Crystals that contain zinc: selection by band gap

Goal: among 13 crystals that contain zinc, find one with a band gap of 1.87 eV, within 0.20 eV. Band gap is calculated one candidate at a time with GLLB-SC in GPAW. These calculations start from structures relaxed with rev-vdW-DF2. Mean atomic mass, already available, per candidate:

```
candidate,structure,mean atomic mass (u)
ZnCl2,R-3m,45.43
ZnPbS2,R3m,84.17
ZnGeO2,C2/m,42.50
ZnPbSe2,P3m1,107.63
ZnSnTe2,R3m,109.82
ZnSnSe2,R3m,85.51
ZnPb2F6,Immm,65.97
ZnSnO2,P4mm,54.02
ZnCd2F6,Immm,44.91
MgZnBr4,P2/m,68.22
MgZn2SnO4,Cm,42.22
ZnSnO2,Aem2,54.02
ZnGeSeS,P-6m2,62.26
```

For crystals that contain zinc, a higher mean atomic mass has mostly gone with a smaller band gap in earlier results. That trend steers the selection. Run 1, ZnPbSe2: 1.27 eV. This lies below the target. A crystal with a lower mean atomic mass is tried next: ZnSnSe2, at 85.51 u. The result is 1.27 eV. The result is below target, so ZnPbS2, with a lower mean atomic mass of 84.17 u, is next. It gives 1.79 eV. Target met. This crystal ends the search after three runs.